The aim is to locate the biaxial strain in the (10-10) plane for which the maximum zone-centre phonon frequency without LO shift of Ti (hcp) comes to 183.4 cm⁻¹ within 4.0 cm⁻¹, using PET-MAD-S 1.6 in UPET. Keep in mind that the available settings are limited to -2.4, -1.2, 0, +1.2 and +2.4 %.

The search begins at 0 %, which gives 191.7 cm⁻¹. That is higher than wanted. To find out in which direction to move, a second run was done at -1.2 %, with the result 201.3 cm⁻¹. Following a linear estimate based on the last two runs, the target lies near +1.0 %. The nearest available choice, +1.2 %, gives 172.2 cm⁻¹. Both 0 % and +1.2 % were run, and the target of 183.4 cm⁻¹ sits between their results, but neither is close enough to count. Of the two, 0 % is closer at 191.7 cm⁻¹. Drawing a straight line between the two results gives an estimate of about +0.5 %.

For reference, here are all the runs described above, in the order I made them:

```
strain (%),"max. phonon at Γ, no LO shift (cm⁻¹)"
0,191.7
-1.2,201.3
1.2,172.2
```